Selection among crystals of the CdI2 type by minimum optical phonon frequency

This search looks for a crystal with a minimum optical phonon frequency of 100.4 cm⁻¹, within 4.0 cm⁻¹, among 8 crystals of the CdI2 type. Each candidate is calculated separately with PBE+D3(BJ) as implemented in Quantum ESPRESSO. The table below gives the known mean atomic mass of every candidate.

```
candidate  mean atomic mass (u)
MgI2                         93
MgF2                         21
BaCl2                        69
SnSe2                        92
MgCl2                        32
BeCl2                        27
CdCl2                        61
SnS2                         61
```

Within crystals of the CdI2 type, earlier results associate a higher mean atomic mass mostly with a lower minimum optical phonon frequency, which guides the choice.

Starting with SnS2, the calculated minimum optical phonon frequency is 200.6 cm⁻¹. With the value too high, the next choice is MgI2, whose mean atomic mass of 93 u is higher. The calculation gives 66.6 cm⁻¹. The last two results, taken on a straight line, reach the target at a mean atomic mass of approximately 85 u. The candidate closest to this value is SnSe2 (92 u), for which the result is 124.3 cm⁻¹. The mean atomic mass of the wanted crystal is expected to lie between 92 u and 93 u, according to the results to date and the rule that guided the search. No untried candidate falls within these bounds, so the search ends here. The closest value, 124.3 cm⁻¹, was obtained for SnSe2.